This memo tracks a search on CsAu (CsCl type). The biaxial strain in the (001) plane is varied until the phonon-limited hole mobility at 300 K normal to the strained plane is 418 cm²/(V s) within 2 cm²/(V s). All runs use PBEsol in Quantum ESPRESSO 7.5. For the mobility, the bands were fitted to HSE06 in VASP, and the electron–phonon couplings come from a GGA in Quantum ESPRESSO. The run grid is fixed at -1, -0.5, 0, +0.5 and +1 %. Points between these settings cannot be run.

At 0 %, the first calculation gives 386 cm²/(V s). That is too low. One run does not show which way to go, so a second run is made at +1 %. It gives 374 cm²/(V s).

That step moved away from the target. A run on the other side, at −0.5 %, gives 406 cm²/(V s). The last two points, joined by a straight line, hit the target near −1.06 %. Next run: −1 %. Result: 417 cm²/(V s). The result is close enough to 418 cm²/(V s). The search ends here, after four runs.